Finding the biaxial strain in the (11-20) plane that gives ZnHgTeSe (P3m1) a chosen volume per atom

I tried to determine the biaxial strain in the (11-20) plane at which ZnHgTeSe (P3m1) reaches a volume per atom of 29.061 Å³, allowing a deviation of 0.060 Å³. All runs were done with Stillinger-Weber in LAMMPS. Runs were possible only at -1.5, 0, +1.5 and +3 %, so I had to choose from these values.

I began with a run at +1.5 %, which gave 28.645 Å³. Because stretching a crystal usually gives it more volume, and my value was too low, I tried +3 % next and obtained 29.078 Å³.

The result is within the tolerance, which ended the search after two runs. If I interpolate between the runs, exactly 29.061 Å³ would be reached at about +2.94 %.